The question here is which of 14 crystals that contain antimony has a transverse speed of sound of 2.30 km/s, within 0.06 km/s. The transverse speed of sound is calculated one candidate at a time with PET-OMat-S in UPET. The table below gives the volume per atom of the candidates, as obtained in earlier calculations.

```
candidate,volume per atom (Å³)
In2AuSb3 (Cc),34.26
LaTi2SbO6 (R3),12.88
Al2Ga2InSb5 (R3m),31.37
Ni3Sn2Sb2 (Cm),18.47
Al3Ga3Sb4As2 (Pmm2),27.91
KSbN2O8 (R-3),12.32
K6NbSbSe8 (R3),33.98
Al2Ga3Sb3P2 (Cm),25.99
AlGa4Sb3P2 (R3m),26.37
V2MnCoSb2 (R3m),16.49
GaInSb2 (R3m),33.32
GaB3SbAs3 (R3m),17.44
Al2GaInSb4 (P-42m),31.68
Zr4Co4Bi3Sb (P-43m),19.83
```

For crystals that contain antimony, previous results indicate that the transverse speed of sound is mostly lower where the volume per atom is larger. This trend is used to choose candidates. The first candidate is GaB3SbAs3, and its transverse speed of sound comes out as 3.56 km/s. To bring the value down, we go to a larger volume per atom. The candidate Al2GaInSb4, at 31.68 Å³, gives 2.30 km/s. This is the crystal that was looked for, so the search ends here.